The pressure at which TaAlCu (Amm2) attains a specified lattice parameter b

The lattice parameter b of TaAlCu (Amm2) is to be brought to 4.9858 Å, within 0.0030 Å, by adjusting the pressure. All runs use PET-OMAD-S in UPET 0.3.1. Only the settings 0, 2, 4 and 6 GPa are accessible to the calculations.

The first run, at 0 GPa, gives 5.0302 Å.

At this stage the result is too high. It is known that pressure usually shortens the lattice parameters. The search therefore moves to 4 GPa, where the value is 4.9878 Å. The target is thereby reached within the tolerance, which ends the search after a total of two runs.